Searching among crystals of space group Cc for a target band gap

To find which of 10 crystals of space group Cc reaches a band gap of 0.935 eV within 0.080 eV, the candidates are calculated one by one with PBE in VASP. Earlier calculations give the mean nearest-neighbour distance of each candidate, as listed below.

| candidate | mean nearest-neighbour distance (Å) |
|---|---|
| MgAgAsS3 | 2.3692 |
| NbGaBi | 2.8170 |
| Hg4GeS6 | 2.4134 |
| NbAlBi | 2.8200 |
| NbInBi | 2.9091 |
| ZrHfSi3 | 2.5929 |
| CuPdIr2B2 | 2.1431 |
| ScIn2N3 | 2.1352 |
| Ge2CSO | 1.9196 |
| Al2Se3 | 2.3863 |

As earlier results for crystals of space group Cc show, those with a larger mean nearest-neighbour distance tend to have a smaller band gap, which serves as a guide in choosing candidates.

1. First, ZrHfSi3 is calculated, giving a band gap of 0.000 eV.
2. Since the value is too low, a crystal with a smaller mean nearest-neighbour distance is chosen next. This is CuPdIr2B2, with 2.1431 Å, and it gives 0.000 eV.
3. Too low a result points to a smaller mean nearest-neighbour distance, and Ge2CSO, at 1.9196 Å, is calculated next, yielding 1.527 eV.
4. To bring the value down, the next candidate is ScIn2N3, whose mean nearest-neighbour distance is larger at 2.1352 Å. The result is 1.255 eV.

Taken together, the four runs narrow the expected mean nearest-neighbour distance of the wanted crystal to the range between 2.1352 Å and 2.1431 Å, with 0.935 eV as the aim. None of the candidates not yet tried lies in that range, so the search stops here. The closest value obtained was 1.255 eV, for ScIn2N3.